**Finding the pressure that gives Si3Ge (P-4m2) a target density**

The aim is to find the pressure that brings the density of Si3Ge (P-4m2) to 3.255 g/cm³, within 0.009 g/cm³. Each run is a Tersoff calculation in LAMMPS 22 Jul 2025. For reference, the available settings are 0, 1.5, 3 and 6 GPa, and no others.

A first run is made at 0 GPa. The result is 3.155 g/cm³. So far the result is too low, and pressure raises the density. The search therefore continues with 1.5 GPa, and the value becomes 3.205 g/cm³. A straight line through the last two runs reaches the target at about 3.0 GPa. The nearest available setting is 3 GPa, which gives 3.253 g/cm³. With this, the target of 3.255 g/cm³ is reached within the tolerance, and no further runs are needed.